Calculations with PW91, performed in SIESTA 5.4.2, were used to establish at which pressure the lattice parameter a of MgO (rock salt) came to 4.198 Å within a tolerance of 0.004 Å. Runs were possible only at the following settings: 0, 3, 6 and 9 GPa.

The initial setting was 0 GPa, for which 4.278 Å was obtained. The current value was too high, and because pressure usually shortens the lattice parameters, the search turned to the side this implied. At 3 GPa the result was 4.249 Å. From a linear estimate based on the last two runs, the target was expected at about 8.3 GPa. The next run, at 9 GPa, gave 4.199 Å. This met the target of 4.198 Å within the tolerance, and no further runs were made.